This protocol describes a search for the share of Se replaced by Te at which the Poisson's ratio of PbSe (rock salt) equals 0.244 within 0.001. All runs use PBE in Quantum ESPRESSO. The runs can only be carried out at the following settings: 0, 25, 50, 75 and 100 %.

Run 1 is made at 25 %. Result: 0.257. This is too high, and one point alone does not tell us which way to move. The second run, at 75 %, gives 0.249. The last step went the right way but not far enough. We go further, to 100 %, and obtain 0.244. Since this value is within the tolerance, we stop here, after three runs.